Finding the pressure that gives Fe2Ni (I4/mmm) a target mean nearest-neighbour distance

This work finds, by PBE calculations with GPAW, the pressure for which the mean nearest-neighbour distance of Fe2Ni (I4/mmm) equals 2.4971 Å to within 0.0010 Å. We considered exclusively the values 0, 1.5, 3 and 4.5 GPa.

A first calculation at 1.5 GPa returns 2.4882 Å. Physical reasoning sets the next step: pressure usually brings the atoms closer together. As the value is too low, the search continues at 0 GPa and obtains 2.4975 Å. This lies within the tolerance of the target, so the search ends after two runs.